# Identifying a crystal with a target electron affinity among films with (11-20) faces

Which of 11 films with (11-20) faces has an electron affinity of 1.92 eV, within 0.08 eV? We calculated the electron affinity with PBE in CP2K, one candidate at a time. The structures entering these calculations had been optimized with LDA. As a starting point, the table below lists the band gap of each candidate as obtained in earlier calculations.

```
candidate         crystal structure    film  band gap (eV)
ScZnAlO4(11-20)                 R3m   8.0 Å          3.239
Li5Br2Cl3(11-20)               R-3m   5.4 Å          4.225
CaHfO2F2(11-20)                 R3m   3.7 Å          4.732
Cd5Te4S(11-20)                  R3m   8.9 Å          1.575
MgZn2O3(11-20)                 P3m1   8.0 Å          1.758
Al2InBSb4(11-20)                R3m   4.2 Å          1.266
MgSnTeS(11-20)                  R3m  18.3 Å          0.469
GaInSb2(11-20)                 P3m1   8.8 Å          0.962
Al2CO(11-20)                  P-6m2   5.1 Å          2.106
InAgAsI(11-20)                  R3m   8.6 Å          1.357
GaInSbAs(11-20)                 R3m   4.3 Å          1.387
```

The choice of candidates was guided by earlier results for films with (11-20) faces, in which a larger band gap mostly goes with a smaller electron affinity.

We began with InAgAsI(11-20), for which the electron affinity is 3.91 eV. With the value above the target, the search moved to CaHfO2F2(11-20), a crystal with a larger band gap (4.732 eV), which gives 1.41 eV. Fitting a straight line to the last two points, the target corresponds to a band gap near 4.043 eV. Li5Br2Cl3(11-20), at 4.225 eV, is the nearest candidate left and yields 1.92 eV. The result lies within the tolerance, and this crystal is therefore the one sought.